### Search among crystals that contain antimony for a target band gap

The aim was to find which of 12 crystals that contain antimony had a band gap of 2.083 eV, within 0.100 eV. The band gap was calculated for one candidate at a time with HSE06 in VASP. The crystal structures had been relaxed with r2SCAN before these calculations.

The table below gives the known mean atomic mass of each candidate.

| candidate | mean atomic mass (u) |
|---|---|
| IrSbTe (P2_13) | 147.2 |
| Cd3Sb2 (Pn-3m) | 116.2 |
| NaCu2SbS4 (I-42m) | 50.0 |
| BSbO4 (I4_1/amd) | 32.8 |
| Ag2BiSbO4 (C2) | 76.3 |
| ScGe2SbTe5 (Cm) | 105.6 |
| Mg2SbN3 (Cmc2_1) | 35.4 |
| Cs2NaSbCl6 (Fm-3m) | 62.3 |
| Cd2Sn2BiSb3 (C2) | 129.6 |
| AlBSbAs (R3m) | 58.6 |
| Ga2InSbAs2 (P3m1) | 87.6 |
| Cu3SbTe4 (I-42m) | 102.8 |

In earlier results for crystals that contain antimony, those with a higher mean atomic mass mostly had a smaller band gap, and this trend guided the search.

First, IrSbTe was calculated, giving 1.289 eV.

Since the value was too low, Cd2Sn2BiSb3 was calculated next, as its mean atomic mass of 129.6 u was lower. The result was 0.000 eV.

For Cd2Sn2BiSb3, the value moved the wrong way despite the rule of thumb, which showed that the mean atomic mass was not the only factor. The search was continued. Being too low, this pointed to a crystal with a lower mean atomic mass. The choice was Ag2BiSbO4, with 76.3 u, and it gave 2.058 eV.

The value was within the tolerance, so this crystal was taken as the result of the search.